For SrZr2PbO6 (P4/mmm), which pressure brings the volume per atom to 14.05 Å³, within 0.05 Å³? We calculate it with PBE, using Quantum ESPRESSO. Any run has to use one of 0, 3, 6, 9 and 12 GPa. Settings in between are not available.

Starting from 0 GPa, we obtain 14.59 Å³.

We are too high at the moment. We know that pressure lowers the volume per atom. That points to 6 GPa, which gives 14.08 Å³. That is inside the tolerance. No further runs are needed.